We calculate the mean nearest-neighbour distance of SnPbO3 (Amm2) with PBE in GPAW at several values of the biaxial strain in the (010) plane until it equals 2.1291 Å within 0.0006 Å. Runs are possible only at 0, +0.75, +1.5 and +2.25 %.

A first run at 0 % yields 2.1207 Å.

Stretching a crystal usually moves its atoms apart. With the value too low, the search moves to +1.5 %, which gives 2.1279 Å.

The trend is right but too small, so +2.25 % follows and gives 2.1311 Å.

Result: no setting found. 2.1291 Å falls between the values for +1.5 % and +2.25 %. Closest: +1.5 % (2.1279 Å). Straight-line estimate: about +1.78 %.